Calculations with HSE06 in VASP 6.6.1 are used to find, among 13 crystals of space group R-3c, one whose minimum direct gap equals 8.12 eV within 0.20 eV. One candidate is calculated at a time. All calculations start from structures previously relaxed with r2SCAN. The candidates and their known mean atomic mass are as follows.

| candidate | mean atomic mass (u) |
|---|---|
| ScGaO3 | 32.54 |
| LaCrO3 | 47.78 |
| LaCrSe3 | 85.56 |
| LaCrS3 | 57.42 |
| FeBO3 | 22.93 |
| LuAlO3 | 49.99 |
| CdCO3 | 34.48 |
| LuScO3 | 53.58 |
| LaGaO3 | 51.33 |
| Li2Ta4O11 | 53.75 |
| LaCoO3 | 49.17 |
| AlBO3 | 17.16 |
| ScBiO3 | 60.39 |

The choice of candidate is guided by earlier results for crystals of space group R-3c: where the mean atomic mass is higher, the minimum direct gap is mostly smaller. The first candidate is LuScO3, with a minimum direct gap of 4.70 eV. Since the result is below target, FeBO3 is chosen for its lower mean atomic mass of 22.93 u. It gives 3.55 eV. The result for FeBO3 does not follow the rule of thumb and lies further from the target. The mean atomic mass alone is thus an incomplete guide. Since the result is below target, AlBO3 is chosen for its lower mean atomic mass of 17.16 u. It gives 8.06 eV. This crystal is the one that was sought, and the search ends here.